Matching a target Young's modulus within crystals of space group Pm-3m that contain silicon

Among 11 crystals of space group Pm-3m that contain silicon, we look for a Young's modulus of 96.0 GPa, within 10.0 GPa, by computing one candidate at a time with MACE-MPA-0 in MACE.

The following table collects the mean nearest-neighbour distance of each candidate as obtained in earlier calculations.

| candidate | mean nearest-neighbour distance (Å) |
|---|---|
| Sr3SiO | 2.732 |
| Mn12Si3Ge | 2.421 |
| Ca3SiO | 2.581 |
| Si3GeC4 | 2.094 |
| Ta4SiC3 | 2.313 |
| CaLi2Si | 2.731 |
| SiGe3C4 | 2.184 |
| Ta4Si3C | 2.457 |
| ScSi4Sn3 | 2.798 |
| Ti3AlSi | 2.472 |
| Co3RuSi8 | 2.344 |

The choice of candidates follows a trend seen in earlier results for crystals of space group Pm-3m that contain silicon. In these, a larger mean nearest-neighbour distance usually comes with a lower Young's modulus. For Ta4SiC3, the first candidate, the calculation gives 470.9 GPa. The value exceeds the target. We therefore choose ScSi4Sn3, whose mean nearest-neighbour distance is larger at 2.798 Å, and obtain 47.6 GPa. From a straight line through the two most recent results, the target corresponds to a mean nearest-neighbour distance of about 2.743 Å. The closest remaining crystal is Sr3SiO (2.732 Å), with a result of 84.5 GPa. A straight line through the last two results puts the target at a mean nearest-neighbour distance of about 2.711 Å. Of the remaining candidates, CaLi2Si comes closest (2.731 Å) and gives 42.1 GPa. The rule of thumb fails for CaLi2Si, whose result lies further from the target. The mean nearest-neighbour distance alone thus does not determine the result, and we continue. To bring the value up, we move to Ca3SiO, which has a smaller mean nearest-neighbour distance (2.581 Å). Its result is 97.8 GPa. The value matches the target of 96.0 GPa within the tolerance, so this crystal ends the search after five runs.